**Tuning the mean nearest-neighbour distance of SiGeSn2 (P-4m2) through the biaxial strain in the (001) plane**

The aim of this part of the work was to locate the biaxial strain in the (001) plane for which the mean nearest-neighbour distance of SiGeSn2 (P-4m2) equals 2.6273 Å within a tolerance of 0.0020 Å. The calculations were carried out with PBEsol in Quantum ESPRESSO. Since runs are possible only at 0, +1.2, +2.4 and +3.6 %, the answer is restricted to these values.

The search started from +3.6 %, which gives a value of 2.6519 Å.

It is known that stretching a crystal usually moves its atoms apart. As the current result was too high, this pointed to +1.2 % as the next setting, and the run there gave 2.6275 Å.

At +1.2 %, the value of 2.6275 Å meets the target of 2.6273 Å, after two runs in total.